The task in this entry is to find the strain along [110] under uniaxial stress at which the volume per atom of GePbC2 (P-4m2) comes to 14.905 Å³, with a tolerance of 0.010 Å³. I use r2SCAN in VASP 6.6.1. Calculations can be done at -2, -1, 0, +1 and +2 % and at no other settings.

At -2 % the result is 14.790 Å³. I next try 0 %, because the current value is too low and stretching a crystal usually gives it more volume. The run gives 14.909 Å³.

This result lies close enough to 14.905 Å³, and the search ends after two runs. By interpolating between the runs I estimate that exactly 14.905 Å³ is reached at about -0.07 %.